**Search over biaxial strain in the (001) plane for a target mean nearest-neighbour distance of Mg4TeSe3 (Cm)**

At which biaxial strain in the (001) plane does the mean nearest-neighbour distance of Mg4TeSe3 (Cm) come to 2.608 Å, within 0.002 Å? Runs with PBEsol in VASP 6.6.1 were made to find out. Runs were possible only at the following settings: -3, -1.5, 0, +1.5 and +3 %.

At 0 %, the first run gave 2.597 Å. Because stretching a crystal usually moves its atoms apart and the value so far was too low, the setting +3 % was tried next. It gave 2.614 Å.

A straight line through the last two runs reached the target at about +1.9 %. The nearest setting available, +1.5 %, gave 2.607 Å. This was close enough to 2.608 Å, and the search was closed after three runs.